# Tuning the lattice parameter a of K5CuSb2 (R-3m) by share of K replaced by Na

To determine the share of K replaced by Na that gives K5CuSb2 (R-3m) a lattice parameter a of 5.8628 Å (within 0.0300 Å), I performed calculations with SevenNet-0 in SevenNet 0.13.0. The available data are limited to the settings 0, 20, 60, 80 and 100 %.

The run at 100 %, with which I began, gives 5.2952 Å.

I began at one end of the range of settings, and the result there was too low. All remaining candidates lie on the opposite side, so the second run uses 60 %. It gives 5.4324 Å.

Since the last change brought the value closer but not close enough, I went further, to 0 %, where the result is 5.9226 Å.

Since the target is bracketed by the runs at 0 % and 60 %, the next run was at 20 %, between the two. The result is 5.8566 Å.

With this result inside the tolerance, no further runs are needed. The search took four runs.

By interpolation, the setting that gives exactly 5.8628 Å lies near 18.1 %.

Every run mentioned above is listed in the next table, in the sequence in which I carried them out.

| share replaced (%) | a (Å) |
|---|---|
| 100 | 5.2952 |
| 60 | 5.4324 |
| 0 | 5.9226 |
| 20 | 5.8566 |